## Finding the isotropic strain that gives InAs (zinc blende) a chosen width of the top valence band

For InAs (zinc blende), the width of the top valence band should reach 3.21 eV, within 0.02 eV. The isotropic strain needed is found with r2SCAN in the unnamed code. The choice is limited to -3, -2.5, -2, -1.5, -1, -0.5 and 0 %, since runs are possible only there.

The first result, at 0 %, is 2.80 eV. Too low at the end of the range: the first run leaves only one side to search. Running -1 % next gives 2.93 eV. Through the last two results, a straight line meets the target at about -3.15 %, so the next run is at -3 %. It gives 3.21 eV. The result is within the tolerance, and no further run is needed.